I tried to determine the strain along [11-20] under uniaxial stress at which Ca3P2 (P-3m1) reaches an effective electron mass of 0.60 mₑ, allowing a deviation of 0.01 mₑ. All runs were done with GLLB-SC in GPAW 26.7.0. All structures were taken from an earlier relaxation with PBEsol. Only -2, -1, 0, +1 and +2 % could be used as settings in my runs.

At +1 %, where I began, the value came out as 0.55 mₑ. The first result was too low. To see which direction would bring it up, I also calculated at -1 % and got 0.66 mₑ. From a linear estimate based on the last two runs, the target should be at about +0.1 %. I ran the closest available setting, 0 %, and got 0.60 mₑ. The result is within the tolerance, which ended the search after three runs.